## Finding the biaxial strain in the (001) plane that gives Rb2GeSe3 (C2/m) the wanted band gap

So here's the problem: for Rb2GeSe3 (C2/m), what biaxial strain in the (001) plane gives a band gap of 1.56 eV, to within 0.01 eV? We'll work it out with PBE calculations in GPAW 26.7.0. Before these calculations, the crystal structures had already been relaxed with PBEsol. Runs exist for -1.5, 0, +1.5 and +3 %. Those are the only settings we can pick from.

So first we try 0 %. That gives 1.48 eV. That's too low, but one run doesn't tell us which way to go, so we try -1.5 % next. It gives 1.44 eV.

A straight line through the last two results hits the target at roughly +3.0 %. The nearest setting to that is +3 %, which gives 1.56 eV. That meets the target of 1.56 eV within the tolerance. The search took three runs in total.

To keep track, the table below lists every run so far in the order it was carried out.

```
strain (%),band gap (eV)
0,1.48
-1.5,1.44
3,1.56
```